Among 9 crystals that contain bismuth, one with a mean nearest-neighbour distance of 3.53 Å is wanted, to within 0.03 Å. The mean nearest-neighbour distance is obtained for each candidate in turn with PET-MAD-S 1.6, using UPET.

The table below gives the known mean atomic mass of each candidate.

```
candidate	structure	mean atomic mass (u)
PdBi	Cmc2_1	158
BiTe	zinc blende	168
LaBi3	Cu3Au type	191
Na3Bi	Fm-3m	69
RhBi	NiAs type	156
Ba2Bi2Se3O2	C2/m	107
Pb2BiSbS6	C2/m	94
Bi2Se3	R-3m	131
CsRbAgBiF6	F-43m	65
```

Previous work on crystals that contain bismuth shows that a higher mean atomic mass usually goes with a larger mean nearest-neighbour distance. Within crystals that contain bismuth, this serves as a guide when choosing which candidate to calculate. The first calculation, for Bi2Se3, yields 2.91 Å. The value is too low. A crystal with a higher mean atomic mass is taken next, LaBi3 (191 u), and gives 3.53 Å. The search therefore ends here, after two runs, with this crystal as the answer.